C-axis product of resistivity and mean free path of Zn (hcp) as a function of biaxial strain in the (0001) plane

This search determines the biaxial strain in the (0001) plane that brings the c-axis product of resistivity and mean free path of Zn (hcp) to 7.068 ×10⁻¹⁶ Ω m² (tolerance 0.030 ×10⁻¹⁶ Ω m²). Each run is a PBEsol calculation in the unnamed code. Runs are available only at -2.4, -1.2, 0, +1.2 and +2.4 %.

At +2.4 %, the starting point, the result is 6.177 ×10⁻¹⁶ Ω m².

With the first run at an end of the range and its result too low, the remaining candidates lie on one side. 0 % is run next and gives 7.010 ×10⁻¹⁶ Ω m².

Moving on in the same direction to -1.2 % gives 7.149 ×10⁻¹⁶ Ω m².

No setting meets the target. The neighbours -1.2 % and 0 % bracket 7.068 ×10⁻¹⁶ Ω m² without either falling within the tolerance. 0 % comes closest, at 7.010 ×10⁻¹⁶ Ω m², and linear interpolation places the target near -0.5 %.